The aim is to find which of 10 crystals of three elements has a maximum zone-centre phonon frequency without LO shift of 297.5 cm⁻¹ within 20.0 cm⁻¹. Calculations with PET-OMat-S in UPET treat the candidates one after the other.

We list the bulk modulus of all candidates, taken from earlier calculations, in the table below.

```
candidate  structure  bulk modulus (GPa)
Cr2GaCo      Heusler              158.38
Pd2SiGe         Pmma              135.03
AgAuSn2         P3m1               61.53
Al4InN5         Immm              220.20
Zr2WSi2       P4/mbm              164.40
Ni3PdPt4        P4mm              212.88
Sc5GaN6        P-6m2              156.86
Si3Ge4Sn       P-43m               62.96
Hg3SeS2        I-4m2               46.32
NiIrSi4         R-3m              157.20
```

We select candidates using earlier results for crystals of three elements, in which a higher bulk modulus mostly accompanies a higher maximum zone-centre phonon frequency without LO shift. Our first calculation, for AgAuSn2, gives 165.2 cm⁻¹. This is too low, so we turn to a crystal with a higher bulk modulus: Pd2SiGe, with a bulk modulus of 135.03 GPa, gives 286.0 cm⁻¹. This crystal fulfils the criterion, which concludes the search.